This page records a search for the share of Sc replaced by Ga that gives Sc2O3 (R-3c) a lattice parameter c of 14.17 Å, within 0.03 Å. All runs were made with PBEsol in VASP. No settings other than 0, 25, 50, 75 and 100 % are accessible for the runs.

The first run is made at 75 %, and 13.67 Å is obtained.

This lies below the target. To see which way to go, a second run is made at 50 %, which gives 13.75 Å.

The last step went the right way but not far enough, so 25 % is tried next. It gives 13.99 Å.

The last two runs are joined by a straight line, which meets the target at about 6 %. The nearest setting, 0 %, gives 14.15 Å.

The result lies close enough to the target, and no further runs are needed. In total, four runs were made.